MnSnO3 (R3c): adjusting biaxial strain in the (0001) plane to reach a set mean nearest-neighbour distance

This search aimed to find the biaxial strain in the (0001) plane that brings the mean nearest-neighbour distance of MnSnO3 (R3c) to 2.035 Å, within 0.002 Å. All runs used PBEsol in VASP. Calculations could be set up at -4.5, -3, -1.5 and 0 % and at no other settings.

Starting at -1.5 %, we obtained 2.049 Å.

Because stretching a crystal usually moves its atoms apart and the last result was too high, the next setting followed directly: -3 %. Its run gave 2.036 Å.

This was close enough to 2.035 Å, which ended the search after two runs.